For CdHgS2 (P-4m2), the aim is to locate the biaxial strain in the (001) plane at which the density equals 6.42 g/cm³ within 0.01 g/cm³. The runs below were done with Stillinger-Weber in LAMMPS. Calculations for this entry are available only at -2.25, -1.5, -0.75 and 0 %.

A first calculation at 0 % returns 6.27 g/cm³. Given that stretching a crystal usually lowers its density, a result that is too low calls for a move toward -0.75 %. The run there gives 6.32 g/cm³. A linear estimate from the last two results puts the target near -2.25 %, so the next run is at -2.25 %, the closest setting available, and gives 6.42 g/cm³. The value is close enough to the target of 6.42 g/cm³, which ends the search after three runs.

The runs described above are listed in the table below in the order in which they were made.

```
strain (%)  density (g/cm³)
0                      6.27
-0.75                  6.32
-2.25                  6.42
```